Calculations with HSE06@PBE in GPAW 26.7.0 are used to find, among 8 films with (010) faces, one whose ionisation energy equals 6.11 eV within 0.10 eV. One candidate is calculated at a time. The crystal structures were relaxed beforehand with PBE.

The band gap of each candidate is known from earlier calculations and is listed below.

```
candidate,crystal structure,film,band gap (eV)
Al4GaAsP4(010),Cm,5.9 Å,1.2
Si2GeN4(010),P2_1/m,6.0 Å,2.8
ZrHfO4(010),–,"10 Å, O at the surface",5.1
Ga3As2P(010),Imm2,18.0 Å,1.6
Ag2O3(010),Fdd2,13.0 Å,1.2
TaNbO5(010),P2_1/m,9.6 Å,4.1
GaInAsP(010),Cm,8.2 Å,1.9
SnSiO4(010),Cmmm,9.8 Å,2.9
```

The choice of candidate is guided by earlier results for films with (010) faces: where the band gap is larger, the ionisation energy is mostly higher as well. The search starts with TaNbO5(010), which gives 7.44 eV. To bring the result down, a crystal with a smaller band gap is chosen, namely Si2GeN4(010) at 2.8 eV, and it yields 7.03 eV. The value is above the target. Next comes a crystal with a smaller band gap: Ga3As2P(010), at 1.6 eV. Its result is 5.35 eV. The straight line through the two most recent results reaches the target at a band gap of about 2.1 eV. GaInAsP(010), whose band gap of 1.9 eV is nearest, yields 5.56 eV. The search ended without a match. Taken together, the results so far and the search rule place the wanted crystal at a band gap between 1.9 eV and 2.8 eV, but none of the untried candidates falls in that range. The closest result was that of GaInAsP(010), at 5.56 eV.